Out of 13 crystals that contain phosphorus, the aim was to find one with a formation energy of −2.21 eV/atom, allowing 0.10 eV/atom. Candidates were calculated one after another with SevenNet-0+D3(BJ) in SevenNet. Before the search, we gathered the mean nearest-neighbour distance of each candidate from earlier calculations:

| candidate | structure | mean nearest-neighbour distance (Å) |
|---|---|---|
| BaLi2MgP2O8 | P-3m1 | 1.7231 |
| Al6Sb3As2P | P31m | 2.4543 |
| Ga5As4P | R3m | 2.4232 |
| Al2AsP | P3m1 | 2.3848 |
| Ga2AsP | R3m | 2.3772 |
| InP | zinc blende | 2.5501 |
| Li6PBrO5 | F-43m | 1.8588 |
| Ga3As2P | I-4m2 | 2.4099 |
| Ga3AsP2O12 | C2 | 1.6406 |
| In5BP2N4 | P3m1 | 2.0831 |
| NbPO5 | P4/nmm | 1.6101 |
| AlGaBP3 | Pm | 2.1375 |
| P2Se3 | P2_1/c | 2.3125 |

The choice was guided by earlier results for crystals that contain phosphorus: among them, a larger mean nearest-neighbour distance mostly came with a higher formation energy.

A first run was made for BaLi2MgP2O8, giving −2.66 eV/atom.

Since the value was below the target, the search moved to a larger mean nearest-neighbour distance with Li6PBrO5, at 1.8588 Å, which gave −2.28 eV/atom.

This crystal met the target within the tolerance, and the search ended after two runs.